The aim here is to find the strain along [100] under uniaxial stress that gives TaW2Si4Ge2 (Cm) a transverse strain of −0.185 % within 0.030 %. All calculations were done with r2SCAN in VASP. Only -2, -1, +1 and +2 % can be used as settings.

The first run, at −1 %, gives 0.145 %. At this point the result was too high. It is known that a crystal that is stretched in one direction usually shrinks across it, so the next run used +2 % and gave −0.270 %.

A linear estimate from the last two points gives about +1.4 %, so I chose the nearest available setting, +1 %. This yields −0.138 %. Since the target of −0.185 % lies between the results of the adjacent settings +1 % and +2 %, and neither is within the tolerance, the search stops here without a match. I take +1 % as the closest setting (−0.138 %). A linear estimate puts the target at about +1.4 %.